Pressure as a route to a target mean nearest-neighbour distance in TaNbV2Si4 (Pmmm)

Calculations with PET-OMAD-S in UPET serve to find the pressure that brings the mean nearest-neighbour distance of TaNbV2Si4 (Pmmm) to 2.458 Å, to within 0.002 Å. Calculations are available only at 0, 4, 8 and 16 GPa, so the answer must be chosen from these settings.

The search begins at 0 GPa with a value of 2.500 Å. It is known that pressure usually brings the atoms closer together. The present value is too high, so the search moves to 8 GPa and obtains 2.477 Å. A straight line through the last two runs reaches the target near 14.6 GPa. The nearest available setting, 16 GPa, gives 2.458 Å. The target is reached at 16 GPa, where the value is 2.458 Å. In all, three runs were needed.